The question was at which pressure the change in volume per atom of Sr2HfTiO6 (P4/mmm) comes to -5.240 %, within 0.300 %. I answered it by calculations with PBE in Quantum ESPRESSO. Please keep in mind that the runs are restricted to 5, 10, 15 and 20 GPa.

The first run, at 5 GPa, gave -2.825 %. With the extreme setting of the first run giving too high a result, every remaining candidate lay on a single side of it. Of these, 15 GPa was tried next, and the calculation returned -7.433 %. On a straight line through the two latest runs, the target falls at about 10.2 GPa. The run at 10 GPa, the closest available, gave -5.278 %. The target is therefore reached at 10 GPa, where the value is -5.278 %. This required three runs.